The aim was to find the biaxial strain in the (0001) plane at which the band gap of SiC (P6_3mc) reached 3.15 eV, within 0.02 eV. This was determined by calculations with HSE06@PBE in GPAW 26.7.0. Structural relaxation had been carried out separately, with PBE, prior to these calculations. Only the settings 0, +1.5, +3 and +4.5 % were accessible to the calculations.

Starting at 0 %, the calculation gave a value of 3.19 eV. Because the opening run sat at an extreme of the range and its result exceeded the target, the search continued from the one side left open. Setting +1.5 % was tried next and yielded 3.14 eV. This met the target of 3.15 eV within the tolerance, and no further runs were made. Exactly 3.15 eV would be reached, by interpolation between the runs, at about +1.20 %.